The aim is to find the pressure that gives AlBPN (P-6m2) a lattice parameter c of 6.6959 Å, within 0.0300 Å. This is worked out with a series of calculations using PBE+D3(BJ) in VASP. Results can be obtained for 0, 1, 2 and 4 GPa and nothing in between.

At 0 GPa, the first calculation comes out at 6.9238 Å. With the current value too high, we can use a simple physical fact. Pressure usually shortens the lattice parameters. Following this, the search moves to 2 GPa and obtains 6.5045 Å.

A straight line through the last two runs reaches the target at about 1.1 GPa. The nearest available setting is 1 GPa, which gives 6.6846 Å. This meets the target of 6.6959 Å within the tolerance, so no further runs are needed. In all, the search took three runs.